The mean nearest-neighbour distance of HfTi2TaO8 (Pmmm) as a function of biaxial strain in the (001) plane

The aim was to find the biaxial strain in the (001) plane at which the mean nearest-neighbour distance of HfTi2TaO8 (Pmmm) came to 2.005 Å, within 0.001 Å. The runs used r2SCAN in VASP 6.6.1. Only a fixed set of settings was available for the simulations: -1, -0.5, 0, +0.5 and +1 %.

The first run, at 0 %, gave 1.999 Å.

The value so far was too low. Since stretching a crystal usually moves its atoms apart, the next run used +0.5 %, which gave 2.005 Å.

This matched 2.005 Å closely enough, and the search was complete.